The density of states near the Fermi level of 14 crystals that contain ruthenium is computed candidate by candidate at the PBE level in SIESTA until a value of 0.48 states/eV per atom within 0.04 states/eV per atom is obtained. Earlier calculations provide the mean nearest-neighbour distance of every candidate, and these values are collected below.

| candidate | structure | mean nearest-neighbour distance (Å) |
|---|---|---|
| Ru3GaC | Pm-3m | 2.18 |
| IrRu | P-3m1 | 2.66 |
| NiCuRu2 | Pmmm | 2.57 |
| Ni3RuSiGe3 | Pm | 2.38 |
| TiGaRu2 | P4/mmm | 2.65 |
| LaRu2As2 | I4/mmm | 2.64 |
| NiPtRhRu | Pmmm | 2.67 |
| PdRu3Ge4 | Pm | 2.51 |
| Ba2NbRuO6 | Fm-3m | 2.19 |
| HgRu2Si | P4/mmm | 2.61 |
| NbRu | Cmmm | 2.68 |
| Cu2Ru | I4/mmm | 2.56 |
| PtRu3 | Cu3Au type | 2.72 |
| Sr2HfRuO6 | C2/m | 2.13 |

Among crystals that contain ruthenium, a higher density of states near the Fermi level has mostly been found together with a larger mean nearest-neighbour distance in earlier work. The selection is guided accordingly.

Calculation of the first candidate, IrRu, gives 0.93 states/eV per atom. The result lies above the target, and the next candidate is therefore Ni3RuSiGe3, whose mean nearest-neighbour distance is smaller at 2.38 Å. A value of 0.30 states/eV per atom is obtained. The target is estimated at a mean nearest-neighbour distance of about 2.46 Å by a straight line through the last two points, and PdRu3Ge4, with 2.51 Å, is the closest remaining choice. It gives 0.50 states/eV per atom. The target of 0.48 states/eV per atom is thus met by this crystal, and no further candidates were examined.